Our candidates are 11 crystals of the CsCl type. The goal is an electronic permittivity of 3.26, within 0.10. Each calculation uses PBE in Quantum ESPRESSO and covers one crystal. We already know the minimum direct gap of each candidate from earlier calculations:

```
candidate  minimum direct gap (eV)
RbI                           3.57
RbF                           5.93
CsCl                          5.03
RbCl                          4.86
TlI                           2.09
CsI                           3.78
CsAu                          1.76
CsH                           2.77
TlCl                          2.19
KI                            3.63
CsBr                          4.29
```

Among crystals of the CsCl type, a larger minimum direct gap mostly goes with a lower electronic permittivity, according to earlier results. That helps us pick the next candidate.

First up is RbCl, with an electronic permittivity of 2.58. The result is too low. We move to a smaller minimum direct gap and take CsBr (4.29 eV). It gives 2.94. The linear estimate from the last two results is a minimum direct gap of about 3.78 eV. CsI, at 3.78 eV, is the nearest one left. Its result is 3.20. It meets the target within the tolerance. We have found our crystal.